Among 11 crystals of space group Cm that contain carbon, I look for a band gap of 1.623 eV within 0.070 eV. Each candidate is calculated in turn with HSE06@PBE in GPAW 26.7.0. Before these calculations, I relaxed the crystal structures with a different method, PBE. I use the known mean atomic mass of the candidates, given below, to guide the search.

```
candidate,mean atomic mass (u)
Si4SnC5,29.11
CaMgC4,18.74
Na4GeCS6,30.75
Si2SnC3,35.15
HfSi4C5,35.09
Li4GeCS6,25.40
Si4GeC5,24.50
Na2LiC3N3O3,14.91
HfSnC2,80.31
ZrSiC2,35.83
SiGe2Sn3C6,50.13
```

Among crystals of space group Cm that contain carbon, a higher mean atomic mass has mostly gone with a smaller band gap in earlier results, and I rely on this to choose among the candidates. The first candidate is HfSi4C5, for which I obtain 2.123 eV. Too high. A crystal with a higher mean atomic mass comes next, namely ZrSiC2 at 35.83 u, which gives 0.931 eV. The result falls short of the target. I therefore choose Si2SnC3, whose mean atomic mass is lower at 35.15 u, and obtain 1.760 eV. For a target of 1.623 eV, the results so far narrow the expected mean atomic mass to the interval from 35.15 u to 35.83 u. None of the untried candidates lies within this interval, and the search therefore ends without a hit. The best result, obtained for Si2SnC3, was 1.760 eV.